Among 15 crystals that contain silver, we looked for one with a mean nearest-neighbour distance of 2.509 Å, allowing 0.030 Å, and evaluated the candidates one by one with PBEsol in the unnamed plane-wave code. We already had the mean atomic mass of each candidate, listed here.

```
candidate     structure  mean atomic mass (u)
AgRu               R-3m                 104.5
Ag2O              Pn-3m                  77.2
TiCu2Ag           I-4m2                  70.7
AgHgN             P-6m2                 107.5
NaIn3Ag2S6         C2/m                  64.6
Ag10P2S8I3Cl         Cm                  75.6
TaAg2W             Imm2                 145.1
InAg7             Fm-3m                 108.7
In4Ag            I4/mmm                 113.4
Ga2Ag2TeSe3        Fmm2                  90.0
AgIr            WC type                 150.0
InAg               Imma                 111.3
Li2AgBi           F-43m                  82.7
Ni4CuAgSb2           Pm                  81.2
AlAgSe2              Pm                  73.2
```

The choice is guided by earlier results for crystals that contain silver, in which a higher mean atomic mass mostly came with a larger mean nearest-neighbour distance.

We started with Ag2O, which gives 2.038 Å. Too low, so a higher mean atomic mass was needed next. In4Ag, with a mean atomic mass of 113.4 u, yields 3.099 Å. A linear estimate from the last two results points to a mean atomic mass of about 93.3 u. Among those left, Ga2Ag2TeSe3 (90.0 u) is closest, with a result of 2.505 Å. The target, 2.509 Å, is thus matched within the tolerance, and the search ends with this crystal after three runs.